### A search for defect formation energy among point defects in crystals that contain nitrogen

The aim is to find, among 9 point defects in crystals that contain nitrogen, one with a defect formation energy of -3.430 eV, give or take 0.200 eV. Candidates are calculated one by one with PET-OMat-S in UPET 0.3.1. The table below shows each candidate's maximum shift of a host atom, as found in earlier calculations.

```
candidate   crystal structure                                                                               defect  max. shift of a host atom (Å)
Hf2Ti4C3N3                 Cm                                                     H interstitial, cell of 25 atoms                          0.090
Al4PN3                     Pm  Al vacancy (site 3 of 4), +1.5% biaxial strain in the (001) plane, cell of 31 atoms                          0.630
ScAl2GaN4                  Pm                                  N vacancy (next to 3 Al and 1 Ga), cell of 31 atoms                          0.198
AlGaIn2N4                P3m1                                  N vacancy (next to 3 Al and 1 Ga), cell of 31 atoms                          0.208
Ge3N4                   Fd-3m                                           Ge vacancy (6-fold site), cell of 27 atoms                          0.157
AlIn3N4                    Pm                                           In vacancy (site 2 of 3), cell of 31 atoms                          0.263
Si3Ge3N8                 R-3m                                                    Li interstitial, cell of 29 atoms                          0.247
Ga2InN3                  P3m1                                           Ga vacancy (site 1 of 4), cell of 35 atoms                          0.369
ScAl3Ga2N6               C2/m                                                  Sc-on-Ga antisite, cell of 36 atoms                          0.058
```

Earlier results for point defects in crystals that contain nitrogen show that those with a larger maximum shift of a host atom mostly have a higher defect formation energy, which helps guide the choice.

The search opens with the Al vacancy in Al4PN3, and the result is 4.793 eV. Above target. Next is the N vacancy in AlGaIn2N4, chosen for its smaller maximum shift of a host atom (0.208 Å), and it gives 3.560 eV. That is too high, so a crystal with a smaller maximum shift of a host atom is next: the Sc-on-Ga antisite in ScAl3Ga2N6, whose maximum shift of a host atom is 0.058 Å. It gives -3.561 eV. This crystal meets the target, so the search is done.